This section searches 11 crystals of space group I4_1/a for a formation energy of -0.796 eV/atom, with a tolerance of 0.100 eV/atom. The formation energy is calculated for each candidate in turn, with SevenNet-l3i5 in SevenNet 0.13.0. The following values of volume per atom come from earlier calculations on the candidates.

| candidate | volume per atom (Å³) |
|---|---|
| NbAlO4 | 10.021 |
| HfGeO4 | 10.569 |
| HfGeS4 | 19.735 |
| BiAsS4 | 23.310 |
| BiAsO4 | 13.107 |
| KBrO4 | 17.621 |
| BiAsSe4 | 26.732 |
| ZrSnO4 | 11.940 |
| ZrHfO4 | 11.516 |
| HfSnS4 | 21.427 |
| AuReO4 | 15.240 |

Among crystals of space group I4_1/a, a larger volume per atom has mostly gone with a higher formation energy in earlier results, and the search uses this as a guide.

The first candidate is HfGeO4, with a formation energy of -2.596 eV/atom. The result is below the target. The next candidate, HfGeS4, has a larger volume per atom of 19.735 Å³ and gives -0.760 eV/atom. That matches the target of -0.796 eV/atom, and the search stops with this crystal.